Here I look among 15 crystals of space group R-3m for one with a mean nearest-neighbour distance of 1.71 Å within 0.05 Å, calculating each candidate in turn with r2SCAN in VASP.

For every candidate the mean atomic mass is known beforehand:

| candidate | mean atomic mass (u) |
|---|---|
| Sr3Mn2O8 | 38.5 |
| Rb2CdSeSO6 | 44.6 |
| KBiO2 | 70.0 |
| ZrNbC2 | 52.0 |
| B | 10.8 |
| In2Ni3Cu3 | 74.5 |
| SrSi2 | 47.9 |
| Mg2SbBr | 62.6 |
| HgPbTe2 | 165.7 |
| Hf3SnS8 | 75.9 |
| Pb2TeS | 143.5 |
| PdIr | 149.3 |
| Sn4TeS3 | 87.3 |
| Zr4WC5 | 60.9 |
| Na5BrCl4 | 33.7 |

In earlier results for crystals of space group R-3m, the mean nearest-neighbour distance is mostly larger when the mean atomic mass is higher. This tells me which candidate to try.

First I calculate Rb2CdSeSO6: 1.94 Å.

The result is above the target. Next I try B, whose mean atomic mass is lower (10.8 u), and obtain 1.72 Å.

The result is within the tolerance, so this is the crystal I wanted.